## Finding the pressure that gives Zr3TiSe2O6 (Pm) the wanted lattice parameter c

Using PBE in VASP, we look for the pressure at which the lattice parameter c of Zr3TiSe2O6 (Pm) equals 8.99 Å to within 0.03 Å. Keep in mind that calculations are available only at 0, 3, 6 and 12 GPa, so the answer has to be one of these settings.

We start at 3 GPa and obtain 8.83 Å.
So far the result is too low. Recall that pressure usually shortens the lattice parameters. Following that, we try 0 GPa next and obtain 9.00 Å.
The answer is 0 GPa: the result there, 9.00 Å, meets the target. In total, two runs were needed.